Candidates for a target volume per atom among crystals of two elements

Which of 11 crystals of two elements has a volume per atom of 23.4 Å³ within 0.8 Å³? Candidates are calculated one at a time with GFN1-xTB in tblite.

Each candidate's mean atomic mass is available in advance, as listed:

| candidate | structure | mean atomic mass (u) |
|---|---|---|
| Si5Sn | I-4m2 | 43 |
| GeC3 | P-6m2 | 27 |
| Bi2Se3 | Pnma | 131 |
| Ge11Sn | P3m1 | 76 |
| Ge3Sn | R3m | 84 |
| GeSn | Pmna | 96 |
| AlIr7 | Fm-3m | 172 |
| SiC7 | P3m1 | 14 |
| GeC7 | Amm2 | 20 |
| Si3Sn | R3 | 51 |
| TaW6 | Fmmm | 183 |

Among crystals of two elements, mean atomic mass and volume per atom mostly rise together in earlier results: a higher mean atomic mass goes with a larger volume per atom. The search uses this.

Candidate 1: Ge3Sn. Result: 26.2 Å³. To bring the value down, a crystal with a lower mean atomic mass is taken: Si3Sn, at 51 u. Its result is 23.9 Å³. This crystal is the one sought. The search is complete.